**Crystals that contain silicon: locating a crystal with a prescribed minimum direct gap**

To identify a crystal with a minimum direct gap of 2.631 eV (tolerance 0.080 eV) among 10 crystals that contain silicon, PW91 calculations were run in GPAW 26.7.0 for one candidate at a time. The geometries used here were taken from earlier relaxations with PBE. The search was guided by the known mean atomic mass of each candidate, given in the table below.

\begin{tabular}{lrr}
\hline
candidate & structure & mean atomic mass (u) \\
\hline
TiSiO4 & F-43m & 23.32 \\
Si3N4 & P6\_3/m & 20.04 \\
TiSiO4 & P2 & 23.32 \\
SnSiO4 & P-6m2 & 35.13 \\
SnSiO4 & P-42\_1m & 35.13 \\
Zr2SiGeO8 & R3m & 34.26 \\
SiO2 & P3\_121 & 20.03 \\
SnSiO4 & P2 & 35.13 \\
Si2SnO6 & C2 & 30.10 \\
SiGeN2O & Cc & 28.95 \\
\hline
\end{tabular}

The choice was guided by earlier results for crystals that contain silicon, in which a higher mean atomic mass mostly went with a smaller minimum direct gap.

The initial candidate, SiGeN2O, gave a minimum direct gap of 3.682 eV. As the last result was too high, the search moved to a higher mean atomic mass and took Zr2SiGeO8 (34.26 u), giving 4.551 eV. The result of Zr2SiGeO8 did not follow the expected trend and moved away from the target. This indicated that the mean atomic mass did not account for everything, and the search proceeded. The next candidate, SnSiO4 (P-6m2), was chosen for its higher mean atomic mass of 35.13 u, because the previous value was too high. It gave 2.604 eV. The search was concluded with SnSiO4 (P-6m2), which yielded 2.604 eV after three runs.